**Selecting from crystals that contain zinc for a required formation energy**

The aim is to find which of 11 crystals that contain zinc has a formation energy of -2.45 eV/atom to within 0.08 eV/atom. Candidates are taken one at a time and calculated with PBEsol in VASP 6.6.1. Earlier calculations provide the mean nearest-neighbour distance of every candidate, as summarized in the following table.

```
candidate    structure  mean nearest-neighbour distance (Å)
Zn2CuAuSi2        F222                               2.4898
Mg4ZnCdO6        P-3m1                               2.1315
Zn2SeS          Pmn2_1                               2.3490
ZnAu         CsCl type                               2.7102
ZnAl2Te2Se2         C2                               2.4870
Mg2ZnBe2O5        Imm2                               1.7606
Y6ZnSiN8            Pm                               2.1120
MnZnS2           P-3m1                               2.5263
Zn3TeS2             R3                               2.3724
MgZnCd4S6         P3m1                               2.4538
CaZnCdSe3         P3m1                               2.5662
```

Earlier results suggest a useful rule for crystals that contain zinc: those with a larger mean nearest-neighbour distance mostly have a higher formation energy. The search followed this rule.

The first candidate is CaZnCdSe3, and its formation energy comes out as -0.92 eV/atom.

To bring the value down, we take Y6ZnSiN8, which has a smaller mean nearest-neighbour distance (2.1120 Å). This gives -1.39 eV/atom.

Since the value is too high, the next choice is Mg2ZnBe2O5, with a smaller mean nearest-neighbour distance of 1.7606 Å. Its result is -2.42 eV/atom.

This is within the tolerance of the target value, so this crystal is the one we wanted and no further candidates need to be checked.